**Tuning the electron affinity of ZnCd3Te4 (Cm) by varying the thickness of a film with (010) faces**

Using GPAW with PBEsol, we search for the thickness of a film with (010) faces at which the electron affinity of ZnCd3Te4 (Cm) equals 3.635 eV within 0.030 eV. Calculations can only be run at the following settings: 4.5, 6.8, 9 and 11.3 Å.

The first run, at 4.5 Å, gives 3.194 eV. At the extreme setting the value is too low. With no setting further out to try, the search has to continue on the opposite side, and 6.8 Å is the next candidate. Its result is 3.544 eV. We are getting closer but have not yet reached the target. A run further on, at 11.3 Å, gives 3.745 eV. Between 6.8 Å and 11.3 Å lies the target, so we run at 9 Å and get 3.647 eV. The target of 3.635 eV is met within the tolerance, and the search ends here.